### Selecting among crystals of the CsCl type by maximum zone-centre phonon frequency without LO shift

The aim is to find, among 11 crystals of the CsCl type, a crystal whose maximum zone-centre phonon frequency without LO shift comes to 107 cm⁻¹ within 5 cm⁻¹. The maximum zone-centre phonon frequency without LO shift of one candidate at a time is calculated with SevenNet-l3i5 in SevenNet 0.13.0. The following table lists the candidates together with their mean nearest-neighbour distance, which earlier calculations had already provided.

```
candidate  mean nearest-neighbour distance (Å)
TiPt                                     2.754
TaNb                                     2.876
MgRh                                     2.708
TaMo                                     2.801
ZrHf                                     3.087
NbCu                                     2.709
TiRu                                     2.671
AlRu                                     2.603
MnNi                                     2.527
AlCu                                     2.586
WMo                                      2.752
```

Among crystals of the CsCl type, earlier results indicate that a larger mean nearest-neighbour distance mostly goes with a lower maximum zone-centre phonon frequency without LO shift, so the search was steered by the mean nearest-neighbour distance of each candidate. For TiRu, the first crystal tried, the result is 153 cm⁻¹. The result is too high. A crystal with a larger mean nearest-neighbour distance is chosen next, namely TaMo, with 2.801 Å, and the calculation gives 158 cm⁻¹. Contrary to the rule of thumb, TaMo took the value further from the target. The mean nearest-neighbour distance evidently does not decide the outcome by itself, and the search goes on. Since the value lies above the target, the search moves to a larger mean nearest-neighbour distance and takes TaNb (2.876 Å), which yields 166 cm⁻¹. With TaNb, the result moved the wrong way despite the rule of thumb, so other factors besides the mean nearest-neighbour distance play a part. The search is continued. To bring the value down, the search turns to ZrHf, which has a larger mean nearest-neighbour distance of 3.087 Å. Its result is 108 cm⁻¹. That result matches the target of 107 cm⁻¹, so this crystal is the one that was sought.